The question here is at which share of Si replaced by Ge the maximum zone-centre vibration frequency of Si (diamond) reaches 508 cm⁻¹, within 4 cm⁻¹. Calculations with r2SCAN in GPAW 26.7.0 are used to answer it. Runs are possible at 0, 12.5, 50, 75 and 100 % and at no other setting.

A first run at 0 % gives 518 cm⁻¹. The starting setting sat at the edge of what is available, and the value it produced is too high. That leaves only settings on one side. Running 12.5 % next gives 507 cm⁻¹. That is within the accepted range of the target, so the search finishes here. If one interpolates between the runs, the 508 cm⁻¹ mark would be hit at roughly 11.4 %.